### Candidates for a target maximum zone-centre phonon frequency without LO shift among crystals of three elements

Sought: a crystal, out of 15 crystals of three elements, whose maximum zone-centre phonon frequency without LO shift is within 20 cm⁻¹ of 206 cm⁻¹. Method: MACE-MPA-0. Program: MACE 0.3.16. One candidate per run. For all candidates the mean atomic mass is available in advance, as listed below.

```
candidate	structure	mean atomic mass (u)
Co2PtSi6	P-3m1	53.50
Ti3NO3	R-3m	29.37
Si3Ge3Sn2	Cm	67.45
Ni3Ag3Sn2	R3m	92.14
In3As2P	Pmm2	87.55
LiScO2	P-6m2	20.97
HfCrC2	R-3m	63.63
Si4GeC5	P3m1	24.50
CeSeO	half-Heusler	78.36
TaNbO4	P-42_1m	56.31
GaInTe2	I4/mcm	109.94
TaW2Mo	P2/m	161.15
VW4C5	P-6m2	84.64
NaLuO2	I4_1/amd	57.49
CaCdO2	P4/mmm	46.12
```

Earlier results for crystals of three elements show that those with a higher mean atomic mass mostly have a lower maximum zone-centre phonon frequency without LO shift. This guides the choice of candidates. First, NaLuO2 is calculated, giving 428 cm⁻¹. Since the result exceeds the target, the search turns to In3As2P, whose mean atomic mass is higher, at 87.55 u. Its result is 311 cm⁻¹. From the last two results, a linear estimate places the target at a mean atomic mass of about 114.53 u. The candidate nearest to this is GaInTe2, with a mean atomic mass of 109.94 u. It gives 209 cm⁻¹. This meets the target within the tolerance, and the search among the crystals ends here.